**Searching crystals that contain germanium for a target density**

There are 9 crystals that contain germanium to choose from. We want one with a density of 3.23 g/cm³, give or take 0.10 g/cm³. Each candidate is calculated in turn with BLYP in SIESTA.

We already know the mean atomic mass of all candidates. Here it is.

```
candidate   structure  mean atomic mass (u)
SiGeO4             Cc                  27.5
ScTaPd2Ge2        R3m                  97.3
Ga4GeO8          C2/m                  36.9
SiGeN2O            Cc                  28.9
TiGeO4          F-43m                  30.7
ZrGeO4          P-4m2                  38.0
Si2GeSnO8          P1                  31.3
CsRbGeF6        F-43m                  45.0
SiGeO4           P2_1                  27.5
```

A rule of thumb guides the next pick. In earlier results for crystals that contain germanium, those with a higher mean atomic mass mostly have a higher density. First up is TiGeO4, with a density of 2.14 g/cm³. The result is below the target. We turn to a crystal with a higher mean atomic mass: ZrGeO4, at 38.0 u. Its result is 5.42 g/cm³. Fitting a straight line to the last two results gives a mean atomic mass of about 33.1 u. So Si2GeSnO8 is next, at 31.3 u. Its result is 3.23 g/cm³. This is the crystal the search was looking for.